Adjusting biaxial strain in its plane to reach a target band gap in SbAsTe2S (single layer)

For SbAsTe2S (single layer), the biaxial strain in its plane is varied until the band gap comes to 1.124 eV within 0.010 eV, with each run calculated by GLLB-SC in GPAW. These results rest on structures relaxed earlier with PBE. For now, the runs are limited to the settings -1, 0, +1 and +2 %.

The search begins at 0 %, which gives 1.337 eV.
Since the value is too high and a single run gives no direction, -1 % is tried next, with a result of 1.403 eV.
The last change moved away from the target, and +1 %, on the opposite side, gives 1.261 eV.
That step went the right way but not far enough, so the next run is at +2 %. It gives 1.129 eV.
This lies within the tolerance, so the search ends here.